I looked for the strain along [1-100] under uniaxial stress at which the mean nearest-neighbour distance of Si2Ge (P-3m1) reaches 2.3644 Å, within 0.0006 Å, by calculating it with PBEsol in VASP. Only -2.4, -1.2, 0, +1.2 and +2.4 % can be used as settings.

I started at 0 %, which gives 2.3628 Å. The value so far is too low. Since stretching a crystal usually moves its atoms apart, I moved to +2.4 %, which gave 2.3663 Å. A linear estimate from the last two points gives about +1.1 %, so I chose the nearest available setting, +1.2 %. This yields 2.3645 Å. That is close enough to the target of 2.3644 Å, and no further runs were needed.